Screening films that contain antimony for a given band gap

Which of the 14 films that contain antimony has a band gap within 0.07 eV of 0.36 eV? I calculated the candidates in turn with PBEsol, using VASP.

The table below gives the mean nearest-neighbour distance of the candidates, taken from earlier calculations.

| candidate | crystal structure | film | mean nearest-neighbour distance (Å) |
|---|---|---|---|
| LiSbS2(001) | C2/c | 5.5 Å | 2.435 |
| In3SbP2(010) | Imm2 | 12.9 Å | 2.583 |
| Ga2InSb3(100) | I-4m2 | 4.4 Å | 2.646 |
| NaSbO3(11-20) | R-3 | 10.7 Å | 2.041 |
| SrZn2Sb2(11-20) | P-3m1 | 4.5 Å | 2.756 |
| Al4SbAs3(010) | Cm | 4.1 Å | 2.433 |
| SrCd2SbP(11-20) | – | 9 Å, P at the surface | 2.750 |
| La2BiSb(11-20) | R-3m | 9.2 Å | 3.151 |
| InSb(10-10) | wurtzite | 15.9 Å | 2.803 |
| VGaSb(0001) | P3_112 | 4.6 Å | 2.514 |
| InBSbP(11-20) | P3m1 | 7.8 Å | 2.147 |
| YSb(001) | – | 12 Å, Y at the surface | 3.022 |
| PrSbTe(100) | P4/nmm | 4.3 Å | 2.998 |
| Ga2In3Sb5(100) | C2 | 10.1 Å | 2.780 |

The choice of the next candidate is guided by earlier results for films that contain antimony, in which a larger mean nearest-neighbour distance mostly coincided with a smaller band gap.

1. For the first candidate, SrZn2Sb2(11-20), the band gap comes out as 1.20 eV.
2. That is too high, so the next candidate should have a larger mean nearest-neighbour distance: YSb(001), at 3.022 Å. It gave 0.00 eV.
3. A linear estimate from the last two points places the target near a mean nearest-neighbour distance of 2.942 Å. The closest remaining candidate is PrSbTe(100), at 2.998 Å, which yielded 0.00 eV.
4. Since the result is below the target, I chose a crystal with a smaller mean nearest-neighbour distance, namely InSb(10-10) (2.803 Å), which gave 0.38 eV.

This is the crystal in question, and the search ends after four runs.